I sought the pressure at which the mean nearest-neighbour distance of LiGaTe2 (I-42d) comes to 2.6397 Å with a tolerance of 0.0020 Å, running PBEsol calculations in ABINIT 10.8.3 at several settings. The available data are limited to the settings 0, 0.5, 1 and 2 GPa.

The run at 0 GPa, with which I began, gives 2.6505 Å. The search has so far produced a value that is too high. As pressure usually brings the atoms closer together, the setting to try next is 1 GPa. Its result is 2.6288 Å. On a linear estimate from the last two runs, the target lies at about 0.50 GPa. The next run was therefore at 0.5 GPa, which is as close as the settings allow, and it gives 2.6393 Å. With this result inside the tolerance, no further runs are needed. The search took three runs.